Here the question is which of 11 crystals that contain niobium reaches a formation energy of −1.04 eV/atom, within 0.04 eV/atom. We answer it by calculating one candidate after another with PET-OMat-S in UPET 0.3.1. Earlier calculations supply the volume per atom for all candidates, and the table below lists them.

| candidate | structure | volume per atom (Å³) |
|---|---|---|
| Li4ScNbN4 | P2/m | 9.737 |
| HfTaNb2N4 | P4mm | 11.139 |
| TiNb2Co8Mo | P-4m2 | 12.374 |
| Ti4NbCrN6 | P-3m1 | 9.699 |
| Ti3Nb5C4 | P3m1 | 13.671 |
| Nb3Ga | Pm-3n | 17.497 |
| Nb3P2C | R32 | 14.812 |
| Nb5V2 | C2/m | 17.024 |
| TaNb3P3N | Pm | 14.901 |
| NbMoAs2 | Imm2 | 17.056 |
| TaNbV2C4 | C2/m | 10.219 |

Earlier results for crystals that contain niobium show that those with a larger volume per atom mostly have a higher formation energy, and this guides the choice of the next candidate.

1. A calculation for Ti3Nb5C4, the first candidate, yields −0.49 eV/atom.
2. To bring the result down, the next candidate is TaNbV2C4, whose volume per atom of 10.219 Å³ is smaller. It gives −0.49 eV/atom.
3. That is too high, so the next candidate has a smaller volume per atom: Ti4NbCrN6, at 9.699 Å³. It gives −1.42 eV/atom.
4. A straight line through the last two results puts the target at a volume per atom of about 9.911 Å³. Of the candidates left, Li4ScNbN4 comes nearest with 9.737 Å³, and it gives −1.03 eV/atom.

The search therefore ends with this crystal, after four runs.